Target: a minimum direct gap of 3.57 eV for TiSiO4 (C2), within 0.01 eV. Setting: biaxial strain in the (100) plane. Method: PBE in Quantum ESPRESSO. Calculations are available only at 0, +0.5, +1 and +1.5 %.

A first run at +1.5 % yields 3.45 eV. The search began at an end of the available settings. That result falls short of the target. The next candidate is +1 %, on the only side left. It yields 3.51 eV.

A linear estimate from the last two runs gives about +0.50 %. We run at +0.5 %, the closest setting, and obtain 3.53 eV. This moves toward the target but falls short. At 0 %, further on, the result is 3.57 eV. This value is close enough to 3.57 eV. The search is complete after four runs.

The runs are summarized below in the order performed.

```
strain (%)  minimum direct gap (eV)
1.5                            3.45
1                              3.51
0.5                            3.53
0                              3.57
```